At what biaxial strain in the (0001) plane does the mean nearest-neighbour distance of CdZnS2 (P3m1) reach 2.385 Å, within 0.001 Å? Calculations with Stillinger-Weber in LAMMPS answer this. The settings that can be computed are -2, -1, 0, +1 and +2 %.

Starting at +2 % gives a value of 2.407 Å. So far the result is too high. Since stretching a crystal usually moves its atoms apart, the search moves to +1 %. The value there is 2.400 Å. A straight line through the last two runs reaches the target at about -1.1 %. The nearest available setting is -1 %. It gives 2.385 Å. The search ends here, after three runs. The result is within the tolerance.